Which of 13 crystals that contain zinc has a maximum zone-centre phonon frequency without LO shift of 332.44 cm⁻¹, within 20.00 cm⁻¹? We calculate the maximum zone-centre phonon frequency without LO shift one candidate at a time with PBEsol in VASP. Earlier calculations provide the bulk modulus of each candidate, listed below.

```
candidate,structure,bulk modulus (GPa)
NaZn2,cubic Laves,42.87
MgZnSn2O6,R3,156.88
Mg2Zn3SeS4,I-4m2,66.90
HgZnTe2,P3m1,44.54
ZnTeO4,P2/c,140.62
ZnHg2Te2S,Imm2,49.90
ZrZn3,Cu3Au type,109.55
Zn2HgTe3,I-4m2,47.37
MgZn2SeS2,P3m1,66.18
Zn2FeH6,Fm-3m,109.23
ZnF2,rutile,111.99
HfZnCu2,Heusler,145.97
MgZn3Te2Se2,P3m1,50.79
```

The search relies on earlier results for crystals that contain zinc, in which a higher bulk modulus mostly comes with a higher maximum zone-centre phonon frequency without LO shift. Our first calculation, for Zn2FeH6, yields a maximum zone-centre phonon frequency without LO shift of 1994.44 cm⁻¹. We are above the target and move to a lower bulk modulus: NaZn2, at 42.87 GPa, yields 200.72 cm⁻¹. By linear estimate from the last two results, the target lies near a bulk modulus of 47.74 GPa. The closest remaining candidate, Zn2HgTe3 at 47.37 GPa, gives 182.90 cm⁻¹. The result for Zn2HgTe3 moves away from the target, against the rule of thumb, so bulk modulus does not decide everything. We continue the search. We are below the target and move to a higher bulk modulus: MgZn2SeS2, at 66.18 GPa, yields 356.10 cm⁻¹. The last value lies above the target, so the next candidate needs a lower bulk modulus. We choose MgZn3Te2Se2 (50.79 GPa), which gives 321.88 cm⁻¹. With this result the crystal matches 332.44 cm⁻¹, and the search stops after five runs.